Which biaxial strain in the (0001) plane gives SiC (P6_3mc) the wanted maximum zone-centre phonon frequency without LO shift

At which biaxial strain in the (0001) plane does the maximum zone-centre phonon frequency without LO shift of SiC (P6_3mc) reach 927.36 cm⁻¹, within 2.00 cm⁻¹? We answer this with PBE calculations in VASP. We can run calculations only at -3, -2, -1 and 0 %.

The search begins at 0 %, with a result of 894.15 cm⁻¹. An extreme setting gives the first value, and that value is too low. The search therefore continues on the one remaining side with −1 %, which returns 904.35 cm⁻¹.

A linear estimate from the last two runs puts the target near −3.3 %. We run at −3 %, the closest available setting, and obtain 927.25 cm⁻¹. The target of 927.36 cm⁻¹ is met within the tolerance, so no further run is needed.

The table below lists all runs described above in the order in which they were made.

```
strain (%)  max. phonon at Γ, no LO shift (cm⁻¹)
0                                         894.15
−1                                        904.35
−3                                        927.25
```